# Which of the crystals of three elements has the wanted minimum optical phonon frequency

Search over 12 crystals of three elements. Target minimum optical phonon frequency: 113 cm⁻¹ within 6 cm⁻¹. Each candidate is a separate PET-OMAD-S calculation in UPET. The following table gives the bulk modulus of each candidate. All values come from earlier calculations.

| candidate | bulk modulus (GPa) |
|---|---|
| TiAlMo2 (P4/mmm) | 155 |
| Y3TlC (Pm-3m) | 78 |
| ZnNiCu2 (P4/mmm) | 158 |
| V2Si3Ge (Amm2) | 167 |
| Al6CuRu2 (C2/m) | 135 |
| HfTaN (P4/nmm) | 180 |
| TaVN2 (P-6m2) | 311 |
| NaLiGe2 (C2) | 32 |
| GaIn4Sb5 (Imm2) | 41 |
| Cu2TeS (P3m1) | 75 |
| KZn4As3 (P4/mmm) | 36 |
| Ti5NbN6 (C2/m) | 274 |

Guide for this search: among crystals of three elements, those with a higher bulk modulus mostly have a higher minimum optical phonon frequency. This comes from earlier results.

1. Cu2TeS is calculated first. It gives 30 cm⁻¹.
2. The result is below the target. HfTaN has a higher bulk modulus (180 GPa) and is tried next. It gives 66 cm⁻¹.
3. The value is too low, so the search moves to a higher bulk modulus. Ti5NbN6 has 274 GPa, and its result is 102 cm⁻¹.
4. By a straight line through the last two points, the target lies at a bulk modulus of about 303 GPa. The next pick is TaVN2 (311 GPa), which gives 214 cm⁻¹.

No crystal found. Expected bulk modulus: between 274 GPa and 311 GPa, going by the results and the rule used to guide the search. No candidate left to try lies in that interval. Best result was Ti5NbN6, with 102 cm⁻¹.